At which biaxial strain in the (0001) plane does the band gap of InAlN2 (P3m1) come to 0.96 eV? The tolerance is 0.01 eV. Runs are done with PBEsol in GPAW 26.7.0. The available settings are -1.6, -0.8, 0, +0.8 and +1.6 %. No others can be run.

The search starts at 0 %, which gives 0.94 eV. This is too low. One run does not show which way to go, so a second run is made at -1.6 %. It gives 0.87 eV. By a straight line through the last two results, the target lies near +0.46 %. +0.8 % is the closest setting available. It yields 0.96 eV. This is within the tolerance. The search ends here.

Below is the full list of runs, kept in the order they were made.

```
strain (%)  band gap (eV)
0                    0.94
-1.6                 0.87
0.8                  0.96
```